## A target band gap among crystals of three elements

Here 16 crystals of three elements are searched for a band gap of 4.55 eV, within 0.20 eV, with one candidate at a time calculated by PBEsol0 in VASP 6.6.1. All structures had first been relaxed with PBE. For every candidate the mean atomic mass is already known, as listed below.

| candidate | structure | mean atomic mass (u) |
|---|---|---|
| SrZrO3 | Pnma | 45 |
| Mg2TeS | P3m1 | 52 |
| CsCu2Br3 | Cmcm | 83 |
| MgZnO2 | P3m1 | 30 |
| PbTiO3 | P4mm | 61 |
| Si2N2O | Cmc2_1 | 20 |
| Ge2N2O | Cmc2_1 | 38 |
| LiInO2 | P-6m2 | 38 |
| K4SnS4 | P-43m | 45 |
| Cd2HgS3 | P3m1 | 87 |
| TaNbO5 | Cm | 51 |
| In2CdTe4 | I-4 | 122 |
| Ga2CdTe4 | I-4 | 109 |
| MgCdSe2 | P3m1 | 74 |
| ZrTiO4 | P4/nbm | 34 |
| ScTaO4 | P2/c | 48 |

The choice is guided by earlier results for crystals of three elements: in these, a higher mean atomic mass mostly comes with a smaller band gap. To begin with, Ga2CdTe4 is calculated and yields 2.30 eV. Too low a result calls for a lower mean atomic mass, and PbTiO3, with 61 u, gives 3.90 eV. Since the result is too low, the next candidate has a lower mean atomic mass. This is ScTaO4, at 48 u, and it gives 6.34 eV. Linear estimation from the last two results suggests a mean atomic mass of about 58 u. Nearest among those left is Mg2TeS, with 52 u, which gives 2.92 eV. Next, because the value is too low, comes TaNbO5, whose mean atomic mass of 51 u is lower. Its result is 4.36 eV. Since this is within the tolerance of the target value, this crystal is the one that was looked for, found after five runs.